**A target longitudinal speed of sound among crystals that contain silver**

We have 8 crystals that contain silver and want the one whose longitudinal speed of sound is 4.82 km/s, within 0.06 km/s. Each candidate gets its own PBEsol calculation in GPAW, one after another.

Here is the mean nearest-neighbour distance for each candidate, taken from earlier calculations:

```
candidate       structure  mean nearest-neighbour distance (Å)
CsRbAgSbCl6         F-43m                                 2.85
Al2CoAg            P4/mmm                                 2.54
NaAl2AgSe4            I-4                                 2.48
KAg2Sb            Heusler                                 3.08
InAg2Au             P-3m1                                 2.88
Ga2CuAgTe2Se2          C2                                 2.49
Ag3Au          Cu3Au type                                 2.87
AlInAg2Te4            I-4                                 2.68
```

Earlier results for crystals that contain silver show that a larger mean nearest-neighbour distance mostly goes with a lower longitudinal speed of sound, and we use that to pick the next candidate. The first calculation is for KAg2Sb, and the result is 3.04 km/s. Since that is too low, Al2CoAg, with a smaller mean nearest-neighbour distance of 2.54 Å, is next. Result: 5.71 km/s. A straight line through the last two results puts the target at a mean nearest-neighbour distance of about 2.72 Å. Among the candidates left, AlInAg2Te4 comes nearest with 2.68 Å, and it gives 3.47 km/s. Let me sum up where we are. The rule behind the search, together with the results in hand, narrows the mean nearest-neighbour distance of the crystal we need to the range from 2.54 Å to 2.68 Å. None of the remaining untried candidates sits inside it, so the search stops here. The closest value we saw was 5.71 km/s, and it belongs to Al2CoAg.